### Screening crystals that contain arsenic for a target density

Candidates from 10 crystals that contain arsenic are calculated one by one with r2SCAN in VASP 6.6.1 until one has a density of 5.7 g/cm³ within 0.1 g/cm³. Each candidate's mean atomic mass, already known, is listed in the table.

\begin{tabular}{lrr}
\hline
candidate & structure & mean atomic mass (u) \\
\hline
AlIn5As5P & Pm & 84 \\
LiAsSe2 & Cc & 60 \\
GaIn5As6 & P31m & 91 \\
Mg2AuAs & Heusler & 80 \\
In5As4P & I-4m2 & 90 \\
Cu3AsSe4 & Pc & 73 \\
Al4SbAs2N & Pmm2 & 49 \\
Zn2Ge2As3P & C2 & 66 \\
AgAsSe2 & R-3m & 85 \\
Ga2CdSnAs4 & I-42m & 84 \\
\hline
\end{tabular}

For crystals that contain arsenic, earlier results indicate that the density is mostly higher where the mean atomic mass is higher. This guides the choice.

1. For the first candidate, Mg2AuAs, the density is 7.2 g/cm³.
2. Being too high, the result calls for a lower mean atomic mass. LiAsSe2, with 60 u, gives 4.4 g/cm³.
3. A linear estimate from the last two results places the target at a mean atomic mass of about 69 u. The closest remaining candidate is Zn2Ge2As3P, at 66 u, which gives 5.1 g/cm³.
4. The straight line through the last two results reaches the target near a mean atomic mass of 71 u. The nearest candidate left is Cu3AsSe4 (73 u), with 5.7 g/cm³.

After four runs, Cu3AsSe4 meets the target with 5.7 g/cm³.